At which pressure does the mean nearest-neighbour distance of TiAl2CoNi2 (Amm2) reach 2.402 Å, give or take 0.002 Å? Calculations with MS2 in VASP can answer that. Only 0, 4, 8 and 12 GPa are available as settings for the runs.

We start at 0 GPa and get 2.417 Å. Physics gives a clear hint here, since pressure usually brings the atoms closer together. As the value so far is too high, the next step is 4 GPa, which yields 2.402 Å. With this result inside the tolerance, the search is complete after two runs.